Reaching a wanted strain normal to the plane in TaNbC (P3m1): a scan of the biaxial strain in the (0001) plane

The question here is which biaxial strain in the (0001) plane brings the strain normal to the plane of TaNbC (P3m1) to 0.45 % within 0.09 %. It is answered with LDA calculations in SIESTA. At settings other than -1.5, -0.75, +0.75 and +1.5 %, no runs could be done.

The search begins at +0.75 %, and the result there is -0.46 %.
Up to this point the value was too low. It is known that a crystal that is stretched in a plane usually gets thinner across it, so the search moved to -0.75 % and obtained 0.46 %.
The target is reached at -0.75 %, where the value is 0.46 %. The search took two runs.
Exactly 0.45 % would lie at about -0.734 %, based on interpolation between the runs.